Here 13 films that contain chlorine are screened for an ionisation energy of 5.3 eV, within 0.1 eV. The ionisation energy of each candidate is computed separately with PBE+D3(BJ) in VASP 6.6.1. Before these calculations, all structures were relaxed with PBEsol.

Earlier calculations provide the band gap of the candidates. The following table summarises them.

```json
[
  {"candidate": "Na2BrCl(110)", "crystal structure": "P4/mmm", "film": "11.5 Å", "band gap (eV)": 4.7},
  {"candidate": "BaCl2(010)", "crystal structure": "Pnma", "film": "9.3 Å", "band gap (eV)": 5.1},
  {"candidate": "Na3Ag2Cl5(010)", "crystal structure": "Immm", "film": "11.0 Å", "band gap (eV)": 2.2},
  {"candidate": "KClO4(001)", "crystal structure": "Pnma", "film": "10.9 Å", "band gap (eV)": 5.6},
  {"candidate": "Mg2BrCl3(11-20)", "crystal structure": "P-6m2", "film": "6.5 Å", "band gap (eV)": 3.1},
  {"candidate": "Cu5Cl3F2(110)", "crystal structure": "–", "film": "9 Å, F at the surface", "band gap (eV)": 0.7},
  {"candidate": "Cu5Br2Cl3(110)", "crystal structure": "–", "film": "9 Å, Br at the surface", "band gap (eV)": 1.1},
  {"candidate": "Cd2PCl(11-20)", "crystal structure": "P3m1", "film": "8.6 Å", "band gap (eV)": 0.9},
  {"candidate": "CuCl(11-20)", "crystal structure": "wurtzite", "film": "7.4 Å", "band gap (eV)": 1.4},
  {"candidate": "Cu5I2Cl3(110)", "crystal structure": "–", "film": "9 Å, I at the surface", "band gap (eV)": 0.9},
  {"candidate": "CsRbCl2(110)", "crystal structure": "P4/mmm", "film": "10.1 Å", "band gap (eV)": 4.6},
  {"candidate": "KCl(001)", "crystal structure": "rock salt", "film": "12.5 Å", "band gap (eV)": 5.1},
  {"candidate": "Rb2CdCl4(100)", "crystal structure": "I4/mmm", "film": "13.0 Å", "band gap (eV)": 3.2}
]
```

For films that contain chlorine, earlier results link band gap and ionisation energy. Those with a larger band gap mostly have a higher ionisation energy. This relation guides the choice.

The search starts with CsRbCl2(110), which gives 5.8 eV. The result is above the target. The next candidate, Rb2CdCl4(100), has a smaller band gap of 3.2 eV and gives 6.2 eV. The result for Rb2CdCl4(100) moved away from the target, against the rule of thumb. The band gap is therefore not all that counts. Since the result lies above the target, a crystal with a smaller band gap is taken next: CuCl(11-20), at 1.4 eV, which gives 5.3 eV. This crystal is therefore the one that was sought.